### Screening crystals that contain antimony for a target volume per atom

The aim of this numerical experiment is to find, among 16 crystals that contain antimony, one whose volume per atom is 26.685 Å³ within 0.600 Å³. The volume per atom is calculated with PBE in CP2K, one candidate at a time.

To guide the search, we use the mean atomic mass, which is known for each candidate and is shown below.

```json
[
  {"candidate": "AlGa4Sb5", "structure": "I-4m2", "mean atomic mass (u)": 91},
  {"candidate": "NbSbSe4", "structure": "Cmmm", "mean atomic mass (u)": 88},
  {"candidate": "Al2SbP", "structure": "R3m", "mean atomic mass (u)": 52},
  {"candidate": "Al2InSbN2", "structure": "I-4m2", "mean atomic mass (u)": 53},
  {"candidate": "Ga2In2SbAsP2", "structure": "Pmm2", "mean atomic mass (u)": 78},
  {"candidate": "NaSbSeS", "structure": "R3m", "mean atomic mass (u)": 64},
  {"candidate": "GaInSbP", "structure": "P3m1", "mean atomic mass (u)": 84},
  {"candidate": "Sr4Sb2O", "structure": "I4/mmm", "mean atomic mass (u)": 87},
  {"candidate": "Ti3Nb3SnSb", "structure": "R3", "mean atomic mass (u)": 83},
  {"candidate": "Zr2Co2SbP", "structure": "R3m", "mean atomic mass (u)": 76},
  {"candidate": "Al2SbP", "structure": "P4/mmm", "mean atomic mass (u)": 52},
  {"candidate": "AlGa5Sb2As4", "structure": "P1", "mean atomic mass (u)": 77},
  {"candidate": "Al2GaSb2As", "structure": "P3m1", "mean atomic mass (u)": 74},
  {"candidate": "SrHfSb2Te2", "structure": "P4mm", "mean atomic mass (u)": 127},
  {"candidate": "GaInSb2", "structure": "R3m", "mean atomic mass (u)": 107},
  {"candidate": "AlGaIn2SbAs3", "structure": "R3m", "mean atomic mass (u)": 84}
]
```

Among crystals that contain antimony, a higher mean atomic mass has in earlier results mostly gone together with a larger volume per atom. The search uses this to decide which candidate to try.

1. The first candidate is GaInSbP, for which the volume per atom comes out as 28.384 Å³.
2. The result is above the target, so we continue with AlGa5Sb2As4, a candidate with a lower mean atomic mass (77 u), and obtain 25.965 Å³.
3. By a straight line through the last two results, the target lies near a mean atomic mass of 79 u. Ga2In2SbAsP2 comes closest among the rest (78 u) and gives 26.757 Å³.

With this value inside the tolerance, the crystal sought has been found, and the search ends after three runs.